Calculations with optB88-vdW in SIESTA are used to identify which of 10 crystals of four elements reaches an effective hole mass of 1.34 mₑ, within 0.05 mₑ. The candidates are treated one at a time. Earlier calculations provide the band gap of each candidate, as listed below.

```
candidate    structure  band gap (eV)
VCu3Se3S           R3m          0.829
Rb2Pt3Se2S2       Fmm2          1.013
LuAlGa2S6           R3          1.010
MnCdSeS             Cm          0.516
MgZn2CdO4           Pm          0.914
LaYAl2O6         P-3m1          3.425
Ga2In2Se3S        P3m1          0.311
Ca2H2BrCl         P4mm          4.096
NaLiAl2O4       C222_1          4.098
Sc2Te2ICl         P3m1          1.041
```

Earlier results for crystals of four elements show that those with a larger band gap mostly also have a larger effective hole mass, and this guides the choice among the candidates.

The first candidate is MnCdSeS, whose effective hole mass comes out as 0.31 mₑ. Too low, then. Moving to a larger band gap leads to LaYAl2O6 (3.425 eV), for which the calculation returns 1.68 mₑ. Too high, then. Moving to a smaller band gap leads to Sc2Te2ICl (1.041 eV), for which the calculation returns 0.66 mₑ. No crystal emerged from this search. According to the results and the rule that steered it, the crystal in question ought to have a band gap of between 1.041 eV and 3.425 eV, but none of the candidates still untried lies there. The nearest value, 1.68 mₑ, belonged to LaYAl2O6.